Share of Si replaced by Ge as a control parameter for the volume per atom of HfSiS (P4/nmm)

This section describes a search for the share of Si replaced by Ge that brings the volume per atom of HfSiS (P4/nmm) to 16.19 Å³, with a tolerance of 0.03 Å³. All runs use LDA in GPAW. Calculations can be performed only at 0, 25, 50, 75 and 100 %.

At 0 %, a value of 15.87 Å³ is obtained in the first run. The first run was made at the extreme setting of the range, and the value obtained there was too low. Only settings on one side remain, so 50 % is run next. It gives 16.19 Å³. This is within the tolerance around the target of 16.19 Å³, and the search is ended after two runs.